**Finding a target effective hole mass among crystals that contain silicon**

Which of 12 crystals that contain silicon has an effective hole mass of 0.85 mₑ, within 0.07 mₑ? I calculated the effective hole mass with PBE in GPAW 26.7.0, one candidate at a time.

The table below lists the band gap of each candidate, taken from earlier calculations.

```
candidate    structure  band gap (eV)
Si3Pb2C5            C2           1.67
ZnSiO3            Ibam           3.42
HfSi2SnO8          P-1           2.60
Si13Ge3             Pm           0.57
Si3CO8              C2           5.81
Ti3Pt3SiGe2     C222_1           0.87
TiSiSn2O8         Immm           1.72
HfSi5N8           R-3m           1.86
HfSiO4          Pmc2_1           4.85
TiSi3C4           P3m1           1.03
SiGeSN2             Cm           2.87
HfSi5C6             R3           1.35
```

For crystals that contain silicon, earlier results indicate that a larger band gap mostly goes with a larger effective hole mass, and I chose the candidates with this in mind. My first calculation was for TiSiSn2O8. The result is 1.63 mₑ. That is too high, so I turned next to a crystal with a smaller band gap: Si13Ge3, whose band gap is 0.57 eV. It gives 0.19 mₑ. The linear estimate from the last two results is a band gap of about 1.10 eV. Among the remaining crystals, TiSi3C4 with 1.03 eV is nearest, and its result is 0.72 mₑ. A straight line through the last two results puts the target at a band gap of about 1.14 eV. Of the remaining candidates, HfSi5C6 comes nearest, at 1.35 eV. It gives 1.12 mₑ. Outcome of the search: no crystal found. Judging from the results and the rule I followed, the band gap of the wanted crystal should lie between 1.03 eV and 1.35 eV, yet no remaining candidate has a value there. Closest result: TiSi3C4, 0.72 mₑ.